The aim was to find the biaxial strain in the (0001) plane for which NbMo3C2N2 (P3m1) has a mean nearest-neighbour distance of 2.1991 Å, to a tolerance of 0.0020 Å. Calculations were carried out with PBE in the unnamed plane-wave code. Runs are available at 0, +1.2, +2.4 and +3.6 % and at no other settings.

The first calculation, at 0 %, gave 2.1758 Å. The current result was too low, and given that stretching a crystal usually moves its atoms apart, the appropriate next setting was +2.4 %. This run returned 2.1991 Å. With this value inside the tolerance, the search was concluded.